Locating the biaxial strain in the (0001) plane at which Ga2TeSe (R3m) attains a given minimum direct gap

We seek the biaxial strain in the (0001) plane at which the minimum direct gap of Ga2TeSe (R3m) equals 0.372 eV to within 0.010 eV. The calculations use PBE+D3(BJ) as implemented in GPAW 26.7.0. Runs are limited to -1.5, -1, -0.5 and 0 %, and no intermediate settings are available.

At -1 %, the starting point, the result is 0.464 eV.
As the result is too high and the direction of change is not yet known, a second calculation follows at -0.5 %. It yields 0.371 eV.
The deviation from the target is now within the tolerance. In all, two runs were made.
The interpolated setting for exactly 0.372 eV is about -0.505 %.